# Mo2TeSe3 (P3m1): band gap against strain along [0001] under uniaxial stress

For Mo2TeSe3 (P3m1), the band gap should be 0.61 eV, within 0.01 eV. Which strain along [0001] under uniaxial stress gives this? PBE+D3(BJ) calculations in VASP 6.6.1 are used to find out. The available settings are -1.5, -0.75, 0, +0.75 and +1.5 %, and no others.

At 0 %, the first run gives 0.57 eV. Too low, and one run gives no direction. A second run follows at +1.5 %. It gives 0.66 eV. Draw a straight line through the last two results. It meets the target near +0.67 %. So the next run is at +0.75 %, which gives 0.62 eV. This is within the tolerance. The search ends.

The table gives every run from above, in the order of calculation.

```
strain (%)	band gap (eV)
0	0.57
1.5	0.66
0.75	0.62
```